# Biaxial strain in the (001) plane and the mean nearest-neighbour distance of ZnTe (zinc blende)

At which biaxial strain in the (001) plane does the mean nearest-neighbour distance of ZnTe (zinc blende) reach 2.594 Å, within 0.001 Å? Calculations with LDA in VASP answer this. We can compute results at -1, -0.5, 0, +0.5 and +1 %, and at no other setting.

A first run at 0 % gives 2.602 Å. A value that is too high calls for a change of setting. Since stretching a crystal usually moves its atoms apart, the change went toward -1 %. This gave 2.594 Å. This is within the tolerance, and the search ends.